## CdCu2SnO4 (P312): adjusting the biaxial strain in the (10-10) plane to reach a given volume per atom

We want to know the biaxial strain in the (10-10) plane for which the volume per atom of CdCu2SnO4 (P312) comes to 14.080 Å³ within 0.020 Å³. Calculations with PBEsol, carried out in the unnamed plane-wave code, will tell us. You are limited to the settings 0, +1, +2 and +3 %, and no runs can be made at values in between.

We begin with a run at 0 %, which gives 13.824 Å³. Our current result is too low, and we know that stretching a crystal usually gives it more volume. This tells us which side of the range to search, and the next run, with +2 %, gives 14.082 Å³. This meets the target of 14.080 Å³ within the tolerance, and the search is complete.